## Selection by ionisation energy from films with (11-20) faces

I ask which of 16 films with (11-20) faces has an ionisation energy of 4.5 eV, within 0.1 eV, and calculate the ionisation energy for one candidate at a time with PBE in SIESTA. Before these calculations I relaxed the crystal structures with a different method, r2SCAN. The following table collects the band gaps of the candidates, taken from earlier calculations.

```
candidate          crystal structure    film  band gap (eV)
Ba2PCl(11-20)                   R-3m   4.6 Å            2.0
KYS2(11-20)                     R-3m   6.1 Å            1.7
KNO3(11-20)                      R3m   5.5 Å            3.3
SnPbSe2(11-20)                  R-3m   4.3 Å            1.3
NaLuS2(11-20)                   R-3m   5.8 Å            1.7
Rb2PdC2(11-20)                 P-3m1  10.7 Å            1.5
GaInBiAs(11-20)                  R3m  11.0 Å            0.4
LaY3O6(11-20)                   P3m1   7.4 Å            3.2
ZnCdSeS(11-20)                   R3m   4.0 Å            2.6
Na2PtC2(11-20)                 P-3m1   9.1 Å            0.2
K2PtC2(11-20)                  P-3m1   7.8 Å            0.4
Zn5Te4Se(11-20)                  R3m   4.2 Å            2.8
InP(11-20)                  wurtzite   6.3 Å            1.4
AlGa2Sb2As(11-20)               P3m1   4.2 Å            1.5
CsGeCl3(11-20)                   R3m  11.6 Å            2.8
ScAlO3(11-20)                    R3c  10.1 Å            3.9
```

I choose candidates with the help of earlier results for films with (11-20) faces: in these, the band gap and the ionisation energy mostly rise together, so a larger band gap points to a higher ionisation energy.

A first calculation, for Na2PtC2(11-20), gives an ionisation energy of 3.2 eV. The result stays under the target, so the next candidate should have a larger band gap. For SnPbSe2(11-20), with 1.3 eV, I get 4.5 eV. With this result the crystal matches the target, and I stop.